The aim was to find which of 13 crystals of four elements had a maximum zone-centre phonon frequency without LO shift of 207.52 cm⁻¹, within 20.00 cm⁻¹. The maximum zone-centre phonon frequency without LO shift was calculated for one candidate at a time with AM05 in VASP 6.6.1.

For each candidate, the volume per atom from earlier calculations is given here.

```
candidate           volume per atom (Å³)
TiAlCuPt (F-43m)                    14.1
GaTlSeS (R3m)                       22.4
Sr2TiPbO6 (P4/mmm)                  13.7
TiGe2SnO6 (P4/mmm)                  12.2
SrPbPBr (Pmm2)                      41.7
TiAlCuRh (F-43m)                    13.6
CsLiCrO4 (F-43m)                    19.7
InTlSeS (R3m)                       25.2
CaPbPBr (Pmm2)                      38.6
TiAlWMo (F-43m)                     15.2
Cd2PbSe2S (P-3m1)                   23.5
TiAlRuW (F-43m)                     14.7
Ca2TiSnO6 (P4/mmm)                  12.3
```

The choice of the next candidate was guided by earlier results for crystals of four elements: in these, a larger volume per atom was mostly found together with a lower maximum zone-centre phonon frequency without LO shift.

The first calculation, for GaTlSeS, gave a maximum zone-centre phonon frequency without LO shift of 246.71 cm⁻¹. To bring the value down, a larger volume per atom was needed. Cd2PbSe2S, with a volume per atom of 23.5 Å³, came next and gave 208.25 cm⁻¹. This crystal met the target of 207.52 cm⁻¹ and was therefore the one sought.